**Lattice parameter a of GaN (zinc blende) as a function of share of N replaced by P**

To locate the share of N replaced by P that brings the lattice parameter a of GaN (zinc blende) to 5.02 Å (tolerance 0.05 Å), we carried out a series of PBE calculations with VASP. Calculations are available only at the following settings: 0, 25, 50, 75 and 100 %.

At 100 %, the calculation gives 5.51 Å. A value above the target at the limiting setting restricted the search to the settings on the opposite side. Accordingly, 50 % was chosen for the second run, and it gave 5.04 Å. This lies within the tolerance of the target value, and the search therefore stops here.